ZrN (rock salt): mean nearest-neighbour distance against biaxial strain in the (110) plane

Calculations with r2SCAN in the unnamed code are used to find a suitable biaxial strain in the (110) plane for ZrN (rock salt). The target is a mean nearest-neighbour distance of 2.3141 Å. The tolerance is 0.0010 Å. The available settings are limited to 0, +1.5, +3 and +4.5 %.

The starting setting is 0 %. The calculated value there is 2.2930 Å. The value so far is too low. Since stretching a crystal usually moves its atoms apart, the next setting is taken from the side this points to. That setting is +3 %. It gives 2.3052 Å. The last two results define a straight line. This line meets the target at about +5.2 %. The next run uses the nearest setting, +4.5 %, and gives 2.3138 Å. The target of 2.3141 Å is reached within the tolerance. The search stops after three runs.